The aim was to find, among 16 films with (010) faces, a crystal whose maximum atomic spin moment equals 1.602 μB to within 0.080 μB. Each candidate was calculated in turn using PBE in the unnamed plane-wave code.

For reference, the previously calculated mean nearest-neighbour distance of each candidate is given in the table.

| candidate | crystal structure | film | mean nearest-neighbour distance (Å) |
|---|---|---|---|
| VNi2Pd2Si2Ge(010) | – | 12 Å, V at the surface | 2.39 |
| Fe2CoNi(010) | Cm | 3.8 Å | 2.35 |
| TiNi4Si2Ge(010) | – | 12 Å, Ti at the surface | 2.34 |
| Fe3Co(010) | Cmmm | 4.0 Å | 2.40 |
| FeNi(010) | Cmmm | 21.5 Å | 2.50 |
| VFeB2(010) | Amm2 | 4.5 Å | 1.94 |
| LiLa2RuO6(010) | P2_1/c | 8.7 Å | 2.02 |
| BaMnCoGe2(010) | Fdd2 | 5.3 Å | 2.57 |
| Fe3CoNiPd(010) | Amm2 | 7.4 Å | 2.48 |
| Fe3Se4(010) | C2/m | 6.8 Å | 2.31 |
| MnZnPd4(010) | P2_1/m | 8.3 Å | 2.59 |
| Fe3CoNiPt(010) | Amm2 | 3.7 Å | 2.46 |
| Mn2WB4(010) | Immm | 4.6 Å | 1.95 |
| FeB(010) | Pnma | 7.4 Å | 1.93 |
| Na2CoSnO4(010) | C2/m | 4.7 Å | 2.06 |
| Fe2NiPt(010) | C2/m | 8.0 Å | 2.49 |

The selection relied on a trend seen in earlier results for films with (010) faces, in which a larger mean nearest-neighbour distance usually accompanies a larger maximum atomic spin moment.

We began with FeNi(010), for which the maximum atomic spin moment was calculated to be 2.941 μB. With the result above the target, the search moved to Na2CoSnO4(010), whose mean nearest-neighbour distance is smaller at 2.06 Å, and obtained 2.410 μB. The result lies above the target. The next candidate, VFeB2(010), has a smaller mean nearest-neighbour distance (1.94 Å) and gave 1.891 μB. Since the value was too high, FeB(010) was calculated next, its mean nearest-neighbour distance of 1.93 Å being smaller. The result was 1.598 μB. As the value lies within the tolerance, this is the crystal sought, found after four runs.